One at a time, candidates from 11 crystals that contain rhodium are calculated with SCAN in VASP, until one shows a formation energy of −0.9882 eV/atom within 0.0500 eV/atom. The table below lists the volume per atom of every candidate, taken from earlier calculations.

| candidate | structure | volume per atom (Å³) |
|---|---|---|
| PtRhSi | half-Heusler | 14.422 |
| Al2NiRh | Heusler | 12.373 |
| RhW | WC type | 14.366 |
| NbRh3 | Cu3Au type | 14.342 |
| AlRh | CsCl type | 12.993 |
| Ag3Rh | Cu3Au type | 16.107 |
| Li2GaRhO4 | P-3m1 | 11.211 |
| Hf2Al3Rh | R-3m | 16.352 |
| TiAl5Rh | P4/mmm | 15.803 |
| TaRh | P4/nmm | 15.797 |
| TiRh3 | Cu3Au type | 13.698 |

Earlier results for crystals that contain rhodium show that those with a larger volume per atom mostly have a higher formation energy. This guides the choice of the next candidate.

Starting with TiAl5Rh, the formation energy comes out at −0.6491 eV/atom. Since the value is too high, the search turns to a smaller volume per atom, choosing PtRhSi (14.422 Å³). It gives −0.9895 eV/atom. That matches the target of −0.9882 eV/atom, and the search stops with this crystal.